For Al2BN3 (P3m1), where does the lattice parameter c hit 7.1285 Å, to within 0.0050 Å, as we vary the pressure? We find out with PBEsol in VASP. We're limited here, because the only settings available for a run are 0, 3, 6, 9 and 12 GPa.

First we try 6 GPa. That gives 7.1526 Å. What we have so far is too high. Physics helps here: pressure usually shortens the lattice parameters. Following that, the next setting is 12 GPa, and it gives 7.1083 Å. A straight line through the last two runs reaches the target at about 9.3 GPa. The nearest setting we can use is 9 GPa, and it gives 7.1299 Å. That result is within the tolerance, and the search ends.